We search 9 crystals of two elements for a refractive index of 2.7, within 0.1. One candidate is calculated at a time, with r2SCAN+D3(BJ) in the unnamed code.

The following table gives the known minimum direct gap of the candidates. All values are from earlier calculations.

| candidate | minimum direct gap (eV) |
|---|---|
| La2S3 (P-3m1) | 2.7 |
| ZrO2 (P4_2/nmc) | 4.7 |
| La2O3 (P-3m1) | 4.3 |
| GeO2 (rutile) | 2.6 |
| ZnS (P6_3mc) | 2.8 |
| TiO2 (I4_1/amd) | 2.9 |
| MgO (rock salt) | 5.8 |
| AlN (wurtzite) | 5.0 |
| La2Se3 (P-3m1) | 2.2 |

The choice follows a trend seen in earlier results for crystals of two elements. When the minimum direct gap is larger, the refractive index is mostly lower.

1. First we calculate GeO2. The refractive index is 2.0.
2. This is too low. So a crystal with a smaller minimum direct gap is next: La2Se3, with 2.2 eV. It gives 2.7.

This crystal is the match. The search took two runs.